One by one, 12 crystals of space group Cmm2 are calculated with PBE in VASP 6.6.1, with the goal of finding a formation energy of −2.34 eV/atom within 0.10 eV/atom.

The mean nearest-neighbour distance of every candidate is already known from earlier calculations and is collected below.

```
candidate      mean nearest-neighbour distance (Å)
Hf2TiSiO8                                    1.907
MgZn2CdTe2Se2                                2.600
Al2In2Sb3N                                   2.337
Ni3Pd5                                       2.618
Ta3Ge2PbC2                                   2.271
HfTiV2S8                                     2.344
ScAlGa2N4                                    2.067
HfTiV2O8                                     1.897
Zn2BeCdTe2Se2                                2.457
MnFeCo2                                      2.441
TiNbW2O8                                     1.972
Cu3AsSe2S2                                   2.366
```

Earlier results give a useful pointer here: among crystals of space group Cmm2, those with a larger mean nearest-neighbour distance tend, in most cases, to have a higher formation energy as well.

1. The first candidate is HfTiV2O8, and its formation energy comes out as −2.79 eV/atom.
2. Being below the target, this result leads us to TiNbW2O8, which has a larger mean nearest-neighbour distance of 1.972 Å. The calculation returns −2.32 eV/atom.

This crystal is therefore the one being looked for, and the search stops.